Finding a crystal with a chosen Young's modulus among crystals that contain indium

The aim is to find which of 14 crystals that contain indium has a Young's modulus of 149.9 GPa, within 8.0 GPa. The Young's modulus is calculated for one candidate at a time with SevenNet-l3i5+D3(BJ) in SevenNet 0.13.0. The table below lists the mean nearest-neighbour distance of every candidate, taken from earlier calculations.

```
candidate  structure  mean nearest-neighbour distance (Å)
ScAl2InO6      P-3m1                                1.929
AlInCu2O4      P-3m1                                1.901
ScInO3           R-3                                2.085
AlGa2InO6      P-3m1                                1.970
ScGaIn2O6         R3                                2.042
AlInS3            Cm                                2.371
YSc2In2N5       C2/m                                2.270
GaInS2        P6_3mc                                2.435
InBPN            R3m                                1.807
In4Se3S         P3m1                                2.625
Mg2In2O5        C2/m                                2.082
ScInO3           R3m                                2.094
AlGaIn2S6         R3                                2.424
In6Te4SeS         Cm                                2.764
```

For crystals that contain indium, earlier results show that a larger mean nearest-neighbour distance mostly goes with a lower Young's modulus, and the choice of candidates followed this trend.

For the first candidate, AlGa2InO6, the result is 184.0 GPa.

The result is above the target, so we choose a crystal with a larger mean nearest-neighbour distance, namely ScInO3 (R3m) (2.094 Å). It gives 147.2 GPa.

The result matches the target of 149.9 GPa within the tolerance, so this crystal is the one sought.